The biaxial strain in the (001) plane at which GaInP2 (P-4m2) attains a given band gap

The task is to find the biaxial strain in the (001) plane that brings the band gap of GaInP2 (P-4m2) to 1.70 eV, within 0.02 eV, with G0W0@PBEsol calculations in VASP 6.6.1. Before these calculations, the structures were relaxed with PBEsol. No settings other than -2.4, -1.2, 0, +1.2 and +2.4 % were accessible to the calculations.

A first calculation at 0 % gives 1.60 eV. The value is too low, but one run cannot show the direction. A second run at +2.4 % gives 1.40 eV.

A linear estimate from the last two runs puts the target near -1.2 %. The closest setting available is -1.2 %, which gives 1.66 eV. The last step went the right way but not far enough, so the next run is at -2.4 %. It gives 1.70 eV. This is close enough to the target, and four runs suffice.